Among 10 crystals of space group P4/mmm that contain molybdenum, we want one with a formation energy of -0.24 eV/atom, accepting a deviation of up to 0.01 eV/atom. The candidates are run one by one with PBEsol in VASP.

The candidates and their known mean atomic mass are listed in the table.

| candidate | mean atomic mass (u) |
|---|---|
| Co2IrMo | 101.51 |
| Al5RhMo2 | 53.72 |
| TaMoC2 | 75.23 |
| TiAl5AgMo | 48.32 |
| NbMoCN | 53.72 |
| TiTaMo2 | 105.18 |
| Ni3PtMo4 | 94.37 |
| TaMo3 | 117.20 |
| Ti2TaMo3 | 94.09 |
| Ta3NbMo4 | 127.44 |

For crystals of space group P4/mmm that contain molybdenum, previous results suggest that the mean atomic mass and the formation energy tend to rise together: a higher mean atomic mass mostly means a higher formation energy. The search makes use of this. For the first candidate, Ni3PtMo4, the result is -0.09 eV/atom. Since the value is too high, we picked Al5RhMo2, which has a lower mean atomic mass of 53.72 u. The result is -0.23 eV/atom. This crystal is the one we were looking for, so the search stops here.